The question here is at which biaxial strain in the (001) plane the density of NbW2MoTe3S5 (Pm) reaches 7.834 g/cm³, within 0.020 g/cm³. Calculations with LDA in SIESTA are used to answer it. Calculations are available only at the following settings: -3, -2, -1 and 0 %.

At 0 %, the first run gives 7.580 g/cm³. The value so far is too low. Since stretching a crystal usually lowers its density, the next setting to try is −2 %, which gives 7.791 g/cm³. Since the last step helped but fell short, we take a further step to −3 %, which gives 7.908 g/cm³. The two neighbouring settings −3 % and −2 % bracket the target of 7.834 g/cm³, and neither comes within the tolerance. The nearer result belongs to −2 % and equals 7.791 g/cm³. Drawing a straight line between the two results suggests that the target would be reached at about −2.4 %.